We now seek, among 10 films that contain aluminium, a crystal with an electron affinity of 4.09 eV, allowing 0.04 eV. The electron affinity is obtained with PBEsol in GPAW for one candidate after another. Before these calculations were made, the structures were relaxed with PBE, a different method.

We begin from the band gap of the candidates, available from earlier calculations and listed below.

```
candidate         crystal structure                     film  band gap (eV)
AlN(10-10)                 wurtzite                   16.3 Å          2.740
Al2GaAs3(100)                     –  10 Å, As at the surface          0.776
ScAlAs2(11-20)                 R-3m                    3.8 Å          0.862
Al5Ga2N7(11-20)                   –  11 Å, Ga at the surface          2.594
AlGaInN3(100)                     –  10 Å, Ga at the surface          1.030
Ga3AlN4(10-10)                    –  11 Å, Al at the surface          1.650
Al5GaAs6(10-10)                P31m                   12.1 Å          1.289
AlGaIn2P4(11-20)               P3m1                    6.1 Å          1.172
Al2AsP(11-20)                  P3m1                    7.9 Å          1.761
Al3Ga2As3P2(100)               Imm2                    8.0 Å          1.203
```

Within films that contain aluminium, earlier results show a larger band gap mostly paired with a smaller electron affinity, and this is what guides the choice here.

Starting with Al2GaAs3(100), we find an electron affinity of 4.46 eV. To bring the value down, we move to a larger band gap and take Al3Ga2As3P2(100), at 1.203 eV. The calculation gives 4.09 eV. Its result lies within the tolerance of the target, so this is the crystal sought, found after two runs.